This search looks for the share of Sb replaced by Bi that brings the lattice parameter c of Li3Sb (Fm-3m) to 6.613 Å within 0.008 Å, using GPAW with PBEsol. The settings available for a run are 0, 33.3, 66.7 and 100 %, and nothing in between.

To begin, we calculate at 0 %. The result is 6.504 Å. With the first run at the end of the range already too low, every remaining candidate lies on one side. The workflow picks 66.7 % and obtains 6.614 Å. The result falls within the tolerance, which completes the search. For exactly 6.613 Å, interpolation between the runs gives a setting of roughly 66.1 %.